## A search through crystals that contain palladium for a given formation energy

We search 10 crystals that contain palladium for a formation energy of -2.73 eV/atom, within 0.10 eV/atom. Each candidate needs its own calculation. These use mBEEF in VASP 6.6.1. We start from known values. The table shows the mean nearest-neighbour distance of each candidate, taken from earlier calculations.

| candidate | structure | mean nearest-neighbour distance (Å) |
|---|---|---|
| PdGe | Pnma | 2.482 |
| Pd3Sn7 | Im-3m | 2.804 |
| Cr2Pd3Pt5 | Pm | 2.706 |
| Cu3Pd | P6_3/mmc | 2.552 |
| InPd3 | Cu3Au type | 2.817 |
| Ba2ZrPdO6 | Fm-3m | 2.200 |
| Sr2ZrPdO6 | Fm-3m | 2.158 |
| In7Pd3 | Im-3m | 2.778 |
| ScPdAs | half-Heusler | 2.635 |
| Al3Pd2 | P-3m1 | 2.522 |

Earlier data on crystals that contain palladium help here. In these, the formation energy is mostly higher where the mean nearest-neighbour distance is larger. This tells us which candidate to try. First comes Cu3Pd. The calculated formation energy is -0.10 eV/atom. This is too high. So we pick a crystal with a smaller mean nearest-neighbour distance: Ba2ZrPdO6, with 2.200 Å. It gives -2.67 eV/atom. The result is close enough to the target. This crystal is the answer.